Calculations with PBE+D3(BJ) in the unnamed plane-wave code were run one candidate at a time to find which of 10 crystals of two elements gives a bulk modulus of 157 GPa within 10 GPa.

From earlier calculations, the volume per atom was available for every candidate:

```
candidate     structure  volume per atom (Å³)
NiSi2          fluorite                 12.99
HfO2           fluorite                 10.88
ZrN           rock salt                 11.85
CoSi2          fluorite                 12.44
TaC           rock salt                 10.97
SiO2           P4_12_12                 13.92
TiAl3            I4/mmm                 15.29
Al2Cu            I4/mcm                 14.26
AlCl3              C2/m                 22.47
Na2S       antifluorite                 22.25
```

The candidates were ordered using a trend found in earlier results for crystals of two elements: those with a larger volume per atom mostly had a lower bulk modulus.

Run one was done for Al2Cu and gave 111 GPa. Too low. The next candidate, NiSi2, had a smaller volume per atom (12.99 Å³) and gave 159 GPa. This crystal satisfied the criterion, and the search was closed.